Setting the band gap of Si5GeN8 (I-4) through the biaxial strain in the (001) plane

At which biaxial strain in the (001) plane does the band gap of Si5GeN8 (I-4) reach 3.755 eV, within 0.010 eV? We answer this with GFN1-xTB calculations in tblite 0.8.0. The choice of setting is limited to -0.8, 0, +0.8 and +1.6 %.

At -0.8 %, the first run gives 3.785 eV. The search started at an end of the range. That result is too high. The remaining settings all lie on one side. We run 0 % next and obtain 3.727 eV. -0.8 % and 0 % are neighbours, and the target of 3.755 eV falls between their results. Neither is within the tolerance. No setting meets the target. The nearest result is 3.727 eV, from 0 %. Linear interpolation puts the target at about -0.39 %.